We ask at which share of Pt replaced by Rh the mean nearest-neighbour distance of Pt (fcc) reaches 2.7361 Å within 0.0050 Å, and answer this with PBEsol calculations in VASP 6.6.1. We compute this quantity only at 0, 25, 50, 75 and 100 %.

At 75 %, the calculation yields 2.6960 Å. The value falls short of the target. Since one run does not reveal the direction, we calculate a second point at 100 % and obtain 2.6723 Å.

The straight line through the two most recent points crosses the target at roughly 33 %. Running at 25 %, as close as the settings allow, gives 2.7454 Å. With the target between the values at 25 % and 75 %, the next run goes to 50 %. It yields 2.7190 Å. The neighbouring settings 25 % and 50 % bracket the target of 2.7361 Å, yet both results lie outside the tolerance. Setting 25 % comes closest at 2.7454 Å. Linear interpolation between the two places the target near 34 %.